For Ni2Si (antifluorite), the question is which thickness of a film with (111) faces gives a mean nearest-neighbour distance of 2.275 Å within 0.001 Å. Each run is a MACE-MPA-0 calculation in MACE. The answer is limited to the computed settings, which are 6.1, 9.1, 12.1 and 15.2 Å.

The search begins at 9.1 Å with a result of 2.266 Å.

The value is below the target. With one point the direction is unknown, so the next run is at 12.1 Å, giving 2.275 Å. This satisfies the tolerance. No more settings are tried.